Searching crystals of two elements for a target density

I look among 15 crystals of two elements for one with a density of 3.813 g/cm³ within 0.400 g/cm³, calculating each candidate in turn with PBEsol in GPAW 26.7.0. The mean atomic mass of each candidate is already known and is listed below.

| candidate | structure | mean atomic mass (u) |
|---|---|---|
| MoN | P6_3mc | 55 |
| HgS | P3_221 | 116 |
| NiRu2 | Immm | 87 |
| Ca2N | R-3m | 31 |
| LaTe | NiAs type | 133 |
| CsSi | I4_1/acd | 80 |
| RbCl | P6_3/mmc | 60 |
| TlF | CsCl type | 112 |
| In6Te7 | P2_1/m | 122 |
| Si11Sn | P3m1 | 36 |
| AuS | zinc blende | 115 |
| Mg3As2 | P-3m1 | 45 |
| FeAu7 | Fm-3m | 179 |
| MnBe12 | I4/mmm | 13 |
| CuO | rock salt | 40 |

In earlier results for crystals of two elements, the density mostly rises with the mean atomic mass, so a higher mean atomic mass points to a higher density. I picked candidates on that basis. For Ca2N, the first candidate, I get 2.236 g/cm³. The last result falls short, so I turn to Mg3As2, whose mean atomic mass of 45 u is higher. This gives 3.522 g/cm³. With this result, the search is complete. This is the crystal I was after.